**Searching crystals that contain silicon for a chosen band gap**

Which of 14 crystals that contain silicon has a band gap of 6.961 eV, within 0.300 eV? The band gap is calculated with G0W0@LDA in ABINIT 10.8.3, one candidate at a time. A separate method, PBE, was used to relax the structures first. We already know the mean atomic mass of all candidates. Here it is:

```
candidate              mean atomic mass (u)
Sr3SiSe (P3m1)                         74.0
GeSiC2 (P-4m2)                         31.2
TiSiC2 (P-4m2)                         25.0
MgSiN2 (P3m1)                          20.1
SiO2 (P4_2/mnm)                        20.0
SiGe (P-6m2)                           50.4
SnSiO4 (F-43m)                         35.1
SrGaSiH (P3m1)                         46.6
ZrPtSi (half-Heusler)                 104.8
SiC (zinc blende)                      20.0
Si3Sn (P-4m2)                          50.7
TiSiO4 (F-43m)                         23.3
SiC (wurtzite)                         20.0
SiGe2 (P3m1)                           57.8
```

The choice of candidates draws on a trend seen in crystals that contain silicon. There, a higher mean atomic mass mostly goes with a smaller band gap.

We start with SiO2. The calculation gives 7.621 eV. That is too high, so the next candidate should have a higher mean atomic mass. The choice is TiSiO4, whose mean atomic mass is 23.3 u. It gives 7.113 eV. That makes this crystal the answer. It took two runs to find it.